Matching a chosen minimum direct gap within a set of crystals that contain fluorine

Which of these 8 crystals that contain fluorine reaches a minimum direct gap of 5.82 eV, to within 0.20 eV? To find out, we run LDA calculations in the unnamed code, one crystal after another. We already have the mean atomic mass of all candidates. Here it is:

| candidate | mean atomic mass (u) |
|---|---|
| KCdF3 (cubic perovskite) | 41.70 |
| CaSnF6 (Fm-3m) | 34.10 |
| CaZrF6 (Fm-3m) | 30.66 |
| Tl4GeSnF12 (P-3m1) | 68.71 |
| Ga2In2N3F3 (R3) | 46.81 |
| La2I3F3 (Amm2) | 89.44 |
| HfTl4SnF12 (P-3m1) | 74.59 |
| CaHfF6 (Fm-3m) | 41.57 |

Previous results for crystals that contain fluorine show minimum direct gap mostly decreasing as mean atomic mass increases, so the candidates are chosen with that in mind.

The first candidate is CaZrF6, and its minimum direct gap comes out at 7.10 eV. Above target. Going to a higher mean atomic mass, we calculate KCdF3 (41.70 u) and get 4.97 eV. A linear estimate from the last two results points to a mean atomic mass of roughly 37.29 u. We take CaSnF6, at 34.10 u the nearest one left, and obtain 5.75 eV. That matches 5.82 eV within the tolerance, so this crystal is the one, found after three runs.